Looking for an effective electron mass of 0.246 mₑ within 0.020 mₑ among 14 sheets that contain selenium, calculating one candidate at a time with rVV10 in the unnamed plane-wave code. Below is the minimum direct gap per candidate, as found in earlier calculations.

| candidate | form | minimum direct gap (eV) |
|---|---|---|
| AsSe2 | single layer | 1.67 |
| In2SeS | 4 layers | 0.53 |
| MoSe2 | single layer | 1.40 |
| Bi3SbTe5Se | 2 layers | 0.46 |
| Th2SeS5 | 2 layers | 1.76 |
| Al2Se5 | 4 layers | 1.37 |
| GeSe | 3 layers | 1.01 |
| Ga4Se3S | 2 layers | 1.25 |
| PbAs2Te2Se2 | single layer | 0.95 |
| PbSeO3 | 3 layers | 2.85 |
| Mo2SeS3 | single layer | 1.55 |
| ScSiSe3 | single layer | 1.40 |
| HfIn2Se3 | single layer | 0.63 |
| Ag2WSe4 | 2 layers | 1.31 |

Among sheets that contain selenium, a larger minimum direct gap mostly goes with a larger effective electron mass in earlier results. We use that to guide the choice.

Starting with GeSe: 0.173 mₑ. Below target. Next is Ga4Se3S, with a larger minimum direct gap (1.25 eV). Result: 0.147 mₑ. Not what the rule of thumb predicted: Ga4Se3S is further off. Minimum direct gap isn't everything here. On to the next. Since the result is too low, the next candidate should have a larger minimum direct gap. We choose AsSe2, with 1.67 eV, and obtain 0.547 mₑ. Linear estimate: a minimum direct gap of about 1.35 eV. The nearest remaining candidate is Al2Se5 at 1.37 eV, which gives 0.235 mₑ. Al2Se5 does it, with 0.235 mₑ. That is four runs in total.